**Screening single layers that contain iodine for a given ionisation energy**

Which of 10 single layers that contain iodine has an ionisation energy of 6.80 eV, within 0.05 eV? The ionisation energy is calculated for one candidate at a time, with HSE06 in VASP. Before the calculations, all structures were relaxed with PBEsol.

Earlier calculations give the band gap of each candidate. The table below lists them.

| candidate | band gap (eV) |
|---|---|
| PbI2 | 3.283 |
| ScSbI6 | 3.064 |
| HgI2 | 2.891 |
| Sb2PICl2 | 1.538 |
| CuTe2I | 1.825 |
| SnPb3I8 | 2.853 |
| NiI2 | 2.289 |
| GeSnPb6I16 | 2.815 |
| CaI2 | 4.985 |
| MgI2 | 4.622 |

In single layers that contain iodine, the band gap and the ionisation energy mostly rise together, as earlier results show. Those with a larger band gap thus tend to have a higher ionisation energy. This guided the search. First, Sb2PICl2 is tried. It gives an ionisation energy of 5.40 eV. The value is too low. The search moves to a larger band gap. MgI2, with 4.622 eV, gives 7.04 eV. This is too high. A crystal with a smaller band gap is next. This is PbI2, with a band gap of 3.283 eV. It gives 6.83 eV. The crystal meets the condition. The search took three runs.